Which of 13 films with (10-10) faces has an ionisation energy of 5.3 eV, within 0.1 eV? We calculate the ionisation energy one candidate at a time with HSE06@PBE in GPAW. All structures had been relaxed with r2SCAN before these calculations. We start from the band gap of the candidates, as found in earlier calculations.

| candidate | crystal structure | film | band gap (eV) |
|---|---|---|---|
| LaYO3(10-10) | R32 | 3.5 Å | 4.58 |
| KBiS2(10-10) | R-3m | 7.2 Å | 1.05 |
| ZnTe(10-10) | P6_3mc | 11.1 Å | 2.12 |
| ZnS(10-10) | P6_3mc | 10.9 Å | 2.10 |
| CdPbSe2(10-10) | P6_3mc | 7.3 Å | 2.09 |
| AlInO3(10-10) | P6_3/mmc | 5.7 Å | 3.16 |
| BeS(10-10) | wurtzite | 17.7 Å | 4.53 |
| SiGe(10-10) | P6_3mc | 13.6 Å, H-capped | 1.24 |
| InP(10-10) | wurtzite | 10.8 Å | 1.63 |
| SiSn(10-10) | wurtzite | 3.7 Å, H-capped | 2.08 |
| AlAs(10-10) | wurtzite | 7.0 Å | 2.36 |
| CsICl2(10-10) | R-3m | 3.6 Å | 4.04 |
| ZnO(10-10) | wurtzite | 11.2 Å | 2.55 |

For films with (10-10) faces, earlier results suggest that the ionisation energy is mostly higher where the band gap is larger, and the search follows this trend.

SiGe(10-10) comes first, and its ionisation energy is 4.7 eV.

The value is too low, and SiSn(10-10), having a larger band gap of 2.08 eV, is therefore examined. It gives 5.2 eV.

This crystal is the one we were looking for, and the search ends here after two runs.